### Search among crystals of space group P6_3mc that contain tin for a target density

Target: a density of 4.977 g/cm³, within 0.200 g/cm³. Candidates: 8 crystals of space group P6_3mc that contain tin. Method: PET-OMat-S in UPET 0.3.1, one candidate per run. Candidates, with their mean atomic mass as already known:

| candidate | mean atomic mass (u) |
|---|---|
| SiSnC2 | 42.70 |
| YAuSn | 134.86 |
| GdCuSn | 113.17 |
| SiSn6O8 | 57.89 |
| HfCuSn | 120.25 |
| SiSn3 | 96.05 |
| GeSn2C | 80.52 |
| GeSnC2 | 53.84 |

The search is guided by earlier results for crystals of space group P6_3mc that contain tin, in which a higher mean atomic mass mostly came with a higher density.

Run 1: GeSn2C, with a density of 5.861 g/cm³. Above target, so the next candidate is SiSn6O8, with a lower mean atomic mass of 57.89 u. It gives 5.057 g/cm³. The search ends with this crystal.